For Si2GeO6 (C2), we look for the strain along [001] under uniaxial stress that brings the transverse strain to -0.322 %, allowing a tolerance of 0.030 %. Each run is a PBE calculation in CP2K. Calculations can be run only at the settings -1.5, -0.75, +0.75 and +1.5 %.

At -1.5 %, the first calculation yields 0.298 %. The result is too high. Physics helps with the next choice here: a crystal that is stretched in one direction usually shrinks across it. Following this, we move to +0.75 %, which gives -0.175 %. By a linear estimate through the last two runs, the target lies near +1.45 %. The run at +1.5 %, the nearest available setting, gives -0.311 %. This value is close enough to the target, so the search is finished.